Target: a volume per atom of 17.665 Å³ for YHfRu2 (P4/mmm), within 0.040 Å³. Variable: biaxial strain in the (001) plane. Method: MACE-MPA-0 in MACE. Only the settings -3.6, -2.4, -1.2 and 0 % are accessible to the calculations.

A first calculation at -1.2 % gives 18.194 Å³. The current value is too high. Since stretching a crystal usually gives it more volume, the next run moves to -3.6 %, which gives 17.650 Å³. With this result inside the tolerance of the target, the search is complete. Interpolation between the runs places an exact value of 17.665 Å³ at about -3.53 %.